Which pressure sets the net spin moment per atom of AlFe3 (Fm-3m) to a given value

Target: net spin moment per atom of AlFe3 (Fm-3m) equal to 1.41 μB within 0.01 μB, varying pressure. Method PBEsol, code FLEUR MaX-R8.1. Only 0, 2.5, 5 and 10 GPa can be run, and nothing in between.

A first run at 0 GPa yields 1.43 μB. Result of the first run is too high, and it was taken at the outermost setting. The search therefore continues on the only side left, with 2.5 GPa, giving 1.41 μB. That is within the tolerance of the target, so the search stops here after two runs.